Finding a crystal with a chosen c-axis phonon-limited resistivity at 300 K among crystals of three elements

There are 8 crystals of three elements to choose from. The target is a c-axis phonon-limited resistivity at 300 K of 8.17 μΩ cm, with a tolerance of 1.00 μΩ cm. The candidates are calculated one after another with PBEsol in the unnamed code.

Earlier calculations give the Drude plasma energy for every candidate. We collect them in the following table.

```
candidate,structure,Drude plasma energy (eV)
LaRhSi3,I4mm,4.1
CoPdO2,R-3m,3.6
NiCu2Pt,P4/mmm,6.0
NiCu2Ag,P4/mmm,5.9
ZrNbN2,P-6m2,4.3
InCu2Sb,P-6m2,7.0
TiIr2W,P4/mmm,6.5
ZrTaN2,P-6m2,4.5
```

The choice of candidate follows earlier results. For crystals of three elements, the c-axis phonon-limited resistivity at 300 K mostly falls as the Drude plasma energy rises.

I started with ZrNbN2. The calculation gives 15.50 μΩ cm. This result is too high. So the next candidate should have a higher Drude plasma energy. I chose ZrTaN2, with a Drude plasma energy of 4.5 eV. It gives 13.22 μΩ cm. The last result is above the target. So I looked for a higher Drude plasma energy. NiCu2Ag has a Drude plasma energy of 5.9 eV and gives 3.00 μΩ cm. After three runs, no matching crystal was found. The search rule and the earlier results set the expected Drude plasma energy between 4.5 eV and 5.9 eV. However, no untried candidate has a Drude plasma energy in this interval. The nearest result belongs to ZrTaN2, with a value of 13.22 μΩ cm.